# The mean nearest-neighbour distance across crystals of space group I4/mmm: finding a match

We search 9 crystals of space group I4/mmm for a mean nearest-neighbour distance of 3.32 Å, allowing a deviation of 0.05 Å. The calculations, one candidate at a time, use WC in SIESTA.

The following table shows the known mean atomic mass of all candidates.

```
candidate  mean atomic mass (u)
V2S5                       37.5
V2O5                       26.0
In                        114.8
V2Se5                      71.0
YC2                        37.6
Sr2SnO4                    51.1
NaAgO                      49.0
La2PdO4                    64.0
SrCd4                     107.5
```

For crystals of space group I4/mmm, earlier results suggest that a higher mean atomic mass mostly goes with a larger mean nearest-neighbour distance. This trend helps us decide which candidate to try next. We start with V2S5, whose mean nearest-neighbour distance comes out as 2.19 Å. Too low. A crystal with a higher mean atomic mass should bring us closer, so we try SrCd4 with 107.5 u, which gives 2.95 Å. Because the value is below the target, we look for a higher mean atomic mass and take In (114.8 u). Its result is 3.30 Å. This matches the target of 3.32 Å, so the search stops after three runs.